Which of 13 crystals with the rutile structure has a density of 4.41 g/cm³, within 0.40 g/cm³? Candidates were calculated one at a time with PBE in VASP.

Known values of the mean atomic mass for the candidates were as follows:

| candidate | mean atomic mass (u) |
|---|---|
| Be2Cd | 43 |
| ZnTl2 | 158 |
| CsH2 | 45 |
| RuPb2 | 172 |
| As2O | 55 |
| BeH2 | 4 |
| Al2P | 28 |
| Mg2Be | 19 |
| HfPt2 | 190 |
| Cd2Au | 141 |
| TiTe2 | 101 |
| Sr2C | 62 |
| Mo2Sn | 104 |

The choice was guided by earlier results for crystals with the rutile structure, in which a higher mean atomic mass mostly went with a higher density. HfPt2 came first and gave a density of 13.34 g/cm³. Being too high, the result pointed to a lower mean atomic mass. Be2Cd (43 u) was calculated next and gave 4.23 g/cm³. This crystal met the target within the tolerance, so the search ended here.